Locating a target Debye temperature among crystals that contain germanium

Using PET-OMAD-S in UPET, candidates from 13 crystals that contain germanium are calculated one after another to find a Debye temperature of 460.1 K, within 20.0 K. For each candidate, the volume per atom is already known from earlier calculations:

```
candidate     structure  volume per atom (Å³)
SiGe4SnPb2          I-4                27.883
Zr4Ag4Si5Ge3      I-42m                16.902
Cd2SiGeAs4          I-4                24.373
GePb5C4             R3m                20.508
SiGe4Sn8Pb3        P3m1                31.692
Si2Ge3SnN8         R-3m                 9.914
Ge5SnC6              Cm                12.542
GeSnTe2          P4/mmm                28.346
Si4GeSn3          Pm-3m                20.688
Mg4GePb          P4/mmm                23.902
Pd8Ge4SnPb3          Cm                18.002
SiGeSnN4             Cc                11.926
MgGeN2              R3m                11.977
```

The choice draws on earlier results for crystals that contain germanium: those with a larger volume per atom mostly show a lower Debye temperature. The first candidate is Si4GeSn3, with a Debye temperature of 281.8 K. Since the result is below the target, the next candidate has a smaller volume per atom. The choice is Ge5SnC6 (12.542 Å³), which gives 638.4 K. According to a straight line through the last two points, a volume per atom of about 16.615 Å³ should meet the target. The closest remaining choice, Zr4Ag4Si5Ge3 at 16.902 Å³, gives 400.1 K. After three runs, the screen ends without a match. Going by the results so far and the rule that guided the search, the wanted crystal should have a volume per atom between 12.542 Å³ and 16.902 Å³, yet none of the untried candidates falls in that range. The closest result was that of Zr4Ag4Si5Ge3, with 400.1 K.